## Exercise: setting the band gap of La2ScAlO6 (I4/m) by changing the strain along [100] under uniaxial stress

At which strain along [100] under uniaxial stress does the band gap of La2ScAlO6 (I4/m) reach 3.53 eV, within 0.01 eV? We answer this with PBEsol calculations in Quantum ESPRESSO 7.5. In this exercise, calculations are limited to -2, -1, 0, +1 and +2 %.

The calculation at 0 % comes out at 3.47 eV.

The result is too low, but a single run cannot tell us which way to move. A second run at -1 % gives 3.43 eV.

The last step went the wrong way, so the next run is on the other side, at +1 %. It gives 3.51 eV.

The result moved the right way without reaching the target. A run further on, at +2 %, gives 3.56 eV.

None of the available settings works. The results for the neighbouring settings +1 % and +2 % lie on either side of 3.53 eV, each outside the tolerance. The best we can offer is +1 %, at 3.51 eV. A straight line between the two results gives about +1.4 % for the target.